For GaN (zinc blende), the strain along [111] under uniaxial stress is sought that yields a band gap of 1.618 eV, with a tolerance of 0.005 eV. Answers are obtained from PBEsol calculations carried out with VASP. The set of settings at which runs were possible comprises 0, +0.5, +1 and +1.5 % and no others.

At 0 %, the first result is 1.728 eV. A result that is too high at the outermost setting leaves only one direction open. The subsequent run therefore used +1 %, for which the value was 1.656 eV. From a linear estimate through the last two points, the target is expected near +1.53 %. We therefore run at +1.5 %, the closest available setting, and obtain 1.618 eV. This falls within the tolerance, and the search is accordingly concluded.